# Biaxial strain in the (100) plane required for a given minimum direct gap of MoO3 (Pnma)

The objective is a minimum direct gap of 4.77 eV for MoO3 (Pnma), to within 0.02 eV, by adjusting the biaxial strain in the (100) plane. Each run is a DSH calculation in VASP. The geometries were taken from an earlier relaxation with r2SCAN+rVV10. Calculations are available only at the following settings: -0.8, 0, +0.8 and +1.6 %.

The first run, at 0 %, gives 4.92 eV. The value is too high, and one run alone does not indicate the direction of change. A second run at +0.8 % gives 5.03 eV. Using a linear estimate from the last two runs, the target lies at about -1.09 %. The nearest available setting, -0.8 %, gives 4.77 eV. The result agrees with the target of 4.77 eV within the tolerance, so no further runs are needed.

All runs discussed in the preceding text are summarized in the table below, in order of execution.

| strain (%) | minimum direct gap (eV) |
|---|---|
| 0 | 4.92 |
| 0.8 | 5.03 |
| -0.8 | 4.77 |